Question: at which pressure does the lattice parameter c of BaLiAs (P-6m2) reach 4.470 Å, within 0.003 Å? Answered with PBEsol calculations in GPAW. The available settings are 0, 0.5, 1 and 1.5 GPa, and no runs can be made at other values.

First run at 0 GPa: 4.530 Å. So far the result is too high. Because pressure usually shortens the lattice parameters, the search moves to 1 GPa. The result there is 4.489 Å. From a linear estimate, the target lies at about 1.46 GPa. Running the nearest setting, 1.5 GPa: 4.470 Å. This meets the target within the tolerance, and no further runs are needed.